## Screening crystals that contain rubidium for a target effective hole mass

The task is to find, among 8 crystals that contain rubidium, a crystal whose effective hole mass is 0.716 mₑ to within 0.090 mₑ. The effective hole mass is computed with mBJ in VASP 6.6.1, one crystal after another. The structures used here were not relaxed with the same method: they had been relaxed with PBEsol beforehand.

From earlier calculations we have the following values of band gap for the candidates.

| candidate | band gap (eV) |
|---|---|
| RbInSe2 (R-3m) | 2.393 |
| RbBe2BO3F2 (R32) | 9.893 |
| Rb2GaInSe4 (I-42m) | 2.951 |
| RbH (rock salt) | 5.472 |
| CsRbPb2I6 (P4/mmm) | 1.794 |
| RbLuTe2 (I4/mcm) | 2.389 |
| CsRbSn2I6 (P4/mmm) | 0.508 |
| Rb2S (Pnma) | 4.342 |

In earlier work on crystals that contain rubidium, crystals with a larger band gap mostly had a larger effective hole mass. We rely on this trend, within crystals that contain rubidium, to pick the next candidate.

The first candidate is CsRbPb2I6, and its effective hole mass comes out as 0.161 mₑ. As the value falls short of the target, the next candidate is chosen with a larger band gap. This is Rb2GaInSe4 (2.951 eV), which yields 0.839 mₑ. From the last two results, a linear estimate gives a band gap of about 2.741 eV. Among the crystals not yet calculated, RbInSe2 is closest with 2.393 eV. Its result is 0.700 mₑ. We have found the crystal we were looking for, after three runs.